Which of these 12 crystals that contain tin reaches a minimum direct gap of 0.86 eV within 0.04 eV? Running them in turn with LDA in Elk. Geometry came from an earlier relaxation with PBE+D3(BJ), not with the method used here.

Each candidate's mean atomic mass is already available. Here it is.

```
candidate,structure,mean atomic mass (u)
ZnSnO2,P4mm,54.0
Sn2Se3S,P3m1,84.4
SnO2,CdI2 type,50.2
SnPbO2,P4mm,89.5
SrSnO2,P4mm,59.6
ZrSnS4,P3m1,56.4
HfSnSe4,P-3m1,102.2
SnSeS,C2/m,76.6
SnCl4,P2/c,52.1
SnSeS,P6_3mc,76.6
SnSeS,P-3m1,76.6
SnS2,I-42d,60.9
```

Among crystals that contain tin, earlier results link a higher mean atomic mass to a smaller minimum direct gap in most cases. The choice follows this.

First candidate: Sn2Se3S. Minimum direct gap: 0.79 eV.

Too low a result points to a lower mean atomic mass, and SnSeS (C2/m), at 76.6 u, is calculated next, yielding 0.87 eV.

This crystal is the one we wanted. Search done after two runs.